At which share of S replaced by As does the lattice parameter c of MoS2 (R3m) reach 18.30 Å, within 0.01 Å? We answer this with calculations using PET-OMat-S+D3(BJ) in UPET 0.3.1. Runs are available at 0, 3.12, 5.56 and 12.5 % and at no other settings.

The first run, at 5.56 %, gives 18.21 Å.

The value is below the target, but a single run does not show the direction. A second run at 3.12 % gives 18.25 Å.

The straight line through our last two points crosses the target near 0.1 %. Running at 0 %, the closest setting, gives 18.29 Å.

With 18.29 Å at 0 %, the target is met, and the search is done after three runs.